The question was which of 10 crystals with the cubic perovskite structure had an elastic constant C12 of 25.8 GPa, within 3.0 GPa. The elastic constant C12 was calculated with SevenNet-0+D3(BJ) in SevenNet 0.13.0, one candidate at a time. Values of the mean nearest-neighbour distance, known for each candidate from earlier work, are given in the table below.

| candidate | mean nearest-neighbour distance (Å) |
|---|---|
| KTaO3 | 2.17 |
| CsSnI3 | 3.33 |
| BaLiF3 | 2.18 |
| BaHfS3 | 2.69 |
| BaLiH3 | 2.14 |
| YAlO3 | 2.00 |
| CsSrI3 | 3.45 |
| CsPbI3 | 3.41 |
| CsBaI3 | 3.57 |
| BaLiCl3 | 2.63 |

Previous results had indicated that, among crystals with the cubic perovskite structure, a larger mean nearest-neighbour distance usually meant a lower elastic constant C12, and candidates were chosen with this in view.

The first crystal calculated was CsSnI3. Its elastic constant C12 came out at 5.1 GPa. Too low a value led to BaLiCl3, whose mean nearest-neighbour distance of 2.63 Å was smaller. The calculation gave 24.9 GPa. The crystal examined last was accordingly the one being looked for.